Here the search is over 12 crystals of space group Pmmm for a maximum atomic spin moment of 2.681 μB, allowing 0.050 μB. The calculations are done one at a time with LDA in GPAW 26.7.0. All structures used here come from an earlier relaxation with PBEsol. Earlier calculations give the density of states near the Fermi level for every candidate, listed below.

```
candidate  DOS within 0.2 eV of the Fermi level (states/eV per atom)
FeCo3                                                            1.3
Co3Ni2Ru                                                         1.4
FeNi2Pt                                                          1.1
Fe2CoPt                                                          1.2
FeCo2Pt                                                          1.1
Fe2CoNi                                                          1.4
FeCo2Pd                                                          1.0
FePd3                                                            0.8
AlFePtRh                                                         1.0
Co3Cu2Ru                                                         1.1
FePd2Pt                                                          1.0
FeNi3                                                            1.1
```

Earlier results show that, for crystals of space group Pmmm, those with a higher density of states near the Fermi level mostly have a smaller maximum atomic spin moment. The choice of candidates follows this.

The first candidate, FeCo3, gives 2.258 μB. That is too low, so the next candidate should have a lower density of states near the Fermi level: FeNi2Pt, with 1.1 states/eV per atom. It gives 2.685 μB. That is within tolerance, so this crystal is the answer to the search.